The task is to locate the pressure at which YScAlN3 (Imm2) reaches a minimum direct gap of 0.81 eV, with a tolerance of 0.01 eV. Calculations were done with LDA (VWN) in FLEUR MaX-R8.1. Structures used here had been relaxed beforehand with PBEsol. Only the following settings can be checked: 0, 4, 8 and 12 GPa.

At 0 GPa, the starting point, the result is 1.00 eV. The first run used the setting at one end of the range, and its value came out too high. Only settings on one side remain, so 4 GPa is next. It gives 0.94 eV. The next setting comes from a straight line through the last two runs, which hits the target at roughly 12.7 GPa. Nearest available is 12 GPa, with 0.81 eV. Since this is within tolerance, the search ends after three runs.